This problem asks for the biaxial strain in the (0001) plane that brings the band gap of Li2TaNbO6 (R3) to 3.470 eV, within 0.004 eV. Each run is a PBE calculation in ABINIT. A run may be performed at each of the settings -2, -1, 0, +1 and +2 %, but at no other setting.

The search begins at 0 %, where the result is 3.516 eV. As the value exceeds the target and one point gives no direction, a second calculation is carried out at +1 %. It yields 3.494 eV. The straight line through the two most recent results meets the target at roughly +2.1 %. At +2 %, the nearest setting available, the result is 3.470 eV. This meets the target: at +2 %, the result is 3.470 eV, after three runs in total.

A complete list of the runs, given in the order in which they were performed, is provided in the table below.

```
strain (%)	band gap (eV)
0	3.516
1	3.494
2	3.470
```